The biaxial strain in the plane normal to [001] giving a pressure of 1.3 GPa ± 0.2 GPa for GaP (zinc blende) is sought. Runs are made with PBEsol in the unnamed plane-wave code. The available settings are limited to -1.36, +2.07, +2.22 and +3.58 %.

A first run at +2.07 % gives -1.8 GPa.

The value so far is too low. Since stretching a crystal lowers the pressure in it, the next setting was taken on the side this indicates: -1.36 %, which gave 1.3 GPa. The target of 1.3 GPa is met at -1.36 % (1.3 GPa). Total: two runs.